The search covers 15 crystals of space group Pmm2, with a target maximum zone-centre phonon frequency without LO shift of 821.15 cm⁻¹ and a tolerance of 30.00 cm⁻¹. The maximum zone-centre phonon frequency without LO shift of one candidate at a time is calculated with rVV10 in the unnamed plane-wave code. The mean nearest-neighbour distance of each candidate is known from earlier calculations and is listed below.

```
candidate  mean nearest-neighbour distance (Å)
TaSn2BiO6                               2.0812
GaB3As2N2                               1.6444
Mo3SnTe8                                2.8105
AlGa2BAs4                               2.2303
Ga2B2AsN3                               1.7275
AlGaB2N4                                1.5466
Ba2NbBiO6                               2.1488
NbPb2BiO6                               2.1048
Ba2TaBiO6                               2.1520
Si7C9                                   1.6968
AlGaB2Sb4                               2.2907
NbSn2BiO6                               2.0778
Ca2NbBiO6                               2.0684
InB3As2N2                               1.6771
Sr2NbBiO6                               2.1118
```

In earlier results for crystals of space group Pmm2, the maximum zone-centre phonon frequency without LO shift is mostly lower when the mean nearest-neighbour distance is larger. This relation is used to select the next candidate.

1. For Ba2TaBiO6, the first candidate, the maximum zone-centre phonon frequency without LO shift comes out as 749.13 cm⁻¹.
2. Too low. Moving to a smaller mean nearest-neighbour distance, the next candidate is TaSn2BiO6 (2.0812 Å), with a result of 812.44 cm⁻¹.

The search ends here, since this crystal meets the target within the tolerance.